# CdTe (wurtzite): setting the ionisation energy by thickness of a film with (10-10) faces

The task for CdTe (wurtzite) is to find the thickness of a film with (10-10) faces that brings its ionisation energy to 5.131 eV, within 0.008 eV, using LDA calculations in PySCF. For the structures, a prior PBEsol relaxation was used. Of all possible settings, only 4, 7.9, 11.9 and 15.9 Å can be used in a run.

At 4 Å, the first calculation returns 5.271 eV.

With the starting run at the edge of the range and its value too high, all remaining candidates lie on one side. Result for 11.9 Å: 5.129 eV.

This meets the tolerance. Search finished.